## The volume per atom of WS3 (P4/nmm) as a function of pressure

The question here concerns WS3 (P4/nmm): for what pressure is its volume per atom equal to 26.32 Å³, within 0.07 Å³? I address it with LDA, as implemented in SIESTA 5.4.2. Calculations are available only at the following settings: 0, 0.5, 1 and 2 GPa.

A first calculation at 2 GPa yields 25.66 Å³. The value so far is too low. Since pressure lowers the volume per atom, I move to 1 GPa, which gives 26.29 Å³. This lies within the tolerance of the target, so I end the search here, after two runs.